## Finding a crystal with a given effective electron mass among crystals of space group P3m1

The search runs over 8 crystals of space group P3m1. The target effective electron mass is 0.143 mₑ, within 0.010 mₑ. One candidate at a time gets a PBE calculation in GPAW with local orbitals. The structures were relaxed beforehand. That was done with PBEsol. Earlier calculations already give the minimum direct gap for each candidate. The table shows them.

| candidate | minimum direct gap (eV) |
|---|---|
| ScInN2 | 1.53 |
| AlGaBP3 | 1.16 |
| ScAlIn2As4 | 0.60 |
| Mg3Zn2CdSe6 | 1.31 |
| ZnCdTe2 | 0.84 |
| SiSnC2 | 2.12 |
| Mg3Zn2CdS6 | 1.99 |
| Mg3Zn2CdTe6 | 1.21 |

Earlier results for crystals of space group P3m1 show a trend. Those with a larger minimum direct gap mostly have a larger effective electron mass. We use this to guide the choice. We start with ScInN2. The result is 0.205 mₑ. Above target. We go to Mg3Zn2CdTe6, with its smaller minimum direct gap of 1.21 eV, and get 0.118 mₑ. Fit a line through the two latest results. It suggests a minimum direct gap of roughly 1.30 eV. Among the rest, Mg3Zn2CdSe6 is closest with 1.31 eV. That gives 0.129 mₑ. Start with the rule that guided the search. Combined with our results, it says the minimum direct gap should lie between 1.31 eV and 1.53 eV. Then compare that with the candidates still untried. There is no overlap. The nearest we came was 0.129 mₑ, for Mg3Zn2CdSe6. So we stop here without finding the crystal we wanted.